## Finding a wanted minimum direct gap among crystals that contain antimony

Target: a minimum direct gap of 1.613 eV, within 0.100 eV. The candidates are 8 crystals that contain antimony. Their minimum direct gap is calculated one by one with r2SCAN+D3(BJ)-ATM in the unnamed plane-wave code.

Earlier calculations supply the mean nearest-neighbour distance. The table gives it for every candidate.

\begin{tabular}{lrr}
\hline
candidate & structure & mean nearest-neighbour distance (Å) \\
\hline
GaIn3Sb2AsP & Pm & 2.5568 \\
RbSbF6 & R-3 & 2.0244 \\
Al3Sb2As & P3m1 & 2.5636 \\
BSb & zinc blende & 2.2650 \\
AlInSbAs & P3m1 & 2.5538 \\
Ga3Sb2As & I-4m2 & 2.5609 \\
Al2InSbP2 & P3m1 & 2.4263 \\
Al2SbAs & P3m1 & 2.5162 \\
\hline
\end{tabular}

Among crystals that contain antimony, a larger mean nearest-neighbour distance mostly goes with a smaller minimum direct gap. Earlier results show this. The choice of candidate follows from it.

The opening candidate is AlInSbAs, with a result of 0.396 eV. The result is below the target. So a crystal with a smaller mean nearest-neighbour distance comes next: Al2InSbP2, at 2.4263 Å. It yields 1.035 eV. A linear estimate from the last two results points to a mean nearest-neighbour distance near 2.3110 Å. The closest candidate left is BSb, with 2.2650 Å. Its result is 2.936 eV. The search ends without a match. The results so far and the search rule put the wanted mean nearest-neighbour distance between 2.2650 Å and 2.4263 Å. No untried candidate falls in that range. The closest result came from Al2InSbP2, at 1.035 eV. The search took three runs.